Target: a uniaxial stress of 1.05 GPa for MgZn2O3 (Cmc2_1), within 0.20 GPa. Variable: strain along [010] under uniaxial stress. Method: PBE in VASP 6.6.1. Runs are available only at -1.6, -0.8, +0.8 and +1.6 %.

The first run, at +1.6 %, gives 1.95 GPa. Current result: too high. Because more stretching needs more tensile stress, the search moves to +0.8 %. Result: 0.96 GPa. This meets the target of 1.05 GPa within tolerance, so no further runs are needed.